## Matching a required band gap of AlGe2SbSe5 (P3m1) through the biaxial strain in the (0001) plane

The question was at which biaxial strain in the (0001) plane AlGe2SbSe5 (P3m1) would have a band gap of 0.428 eV, to within 0.010 eV. Calculations with rev-vdW-DF2 in VASP 6.6.1 were used to answer it. Calculations could be done only for the settings -0.8, 0, +0.8 and +1.6 %, and no values between or beyond these were available.

At 0 %, the first calculation gave 0.275 eV.

The value was below the target. Since one run could not show the direction, a second run was made at +0.8 %, which gave 0.355 eV.

The last two runs, joined by a straight line, pointed to about +1.53 %. Since the nearest available setting was +1.6 %, the run was made there. It gave 0.422 eV.

The result was within the tolerance, and the search ended here after three runs.